Finding a crystal with a set volume per atom among crystals of space group C2/m that contain nitrogen

The search covers 16 crystals of space group C2/m that contain nitrogen, looking for a volume per atom of 10.2 Å³ within 0.1 Å³. I calculated the volume per atom for one candidate at a time, with PET-OMat-S in UPET. The table below gives the mean atomic mass of each candidate, which was known in advance.

| candidate | mean atomic mass (u) |
|---|---|
| Ti5SnN6 | 37 |
| Ti7C2N5 | 31 |
| ZrTaNb4N6 | 61 |
| Zr4CN3 | 52 |
| Zr2CN | 52 |
| ScB2N3 | 18 |
| Y2ScGaN4 | 44 |
| HfNb3N4 | 64 |
| Zr2HfTi3N6 | 49 |
| Ga5InN6 | 46 |
| Sc2AlN3 | 26 |
| YAlGa2N4 | 39 |
| Ti4CN3 | 31 |
| Hf4CN3 | 96 |
| Hf5SnN6 | 91 |
| Sc3AlIn2N6 | 40 |

Among crystals of space group C2/m that contain nitrogen, a higher mean atomic mass has mostly gone with a larger volume per atom in earlier results. I used that to guide the choice.

1. I started with ScB2N3, which gives 9.1 Å³.
2. The result is below the target. I therefore moved to a crystal with a higher mean atomic mass, namely YAlGa2N4 (39 u), which gives 11.1 Å³.
3. Too high, so the next choice is a crystal whose mean atomic mass is lower. That is Ti7C2N5, at 31 u, and it comes out at 9.8 Å³.
4. Since the value falls short, the next candidate is Ti5SnN6, whose mean atomic mass of 37 u is higher. The result is 10.2 Å³.

This is close enough to the target of 10.2 Å³, so the search ends here, after four runs.